You wanted to know at which biaxial strain in the (0001) plane CdCO3 (R-3c) has an electronic permittivity of 3.470, to within 0.009. I ran PBEsol in VASP at several settings to find out. Keep in mind that the calculations can only be done at 0, +1.5, +3 and +4.5 %.

I started at +4.5 %, which gave 3.495. After the first result came back too high at an end of the range, the search could only go one way. +1.5 % was next in line and returned 3.413. A straight line through the last two runs reaches the target at about +3.6 %. The nearest setting available is +3 %, which gave 3.449. Neither of the adjacent settings +3 % and +4.5 % gets within the tolerance, although 3.470 lies between what they give. The best of them is +3 %, with 3.449. By linear interpolation the target would be reached at about +3.7 %, which is not one of the available settings.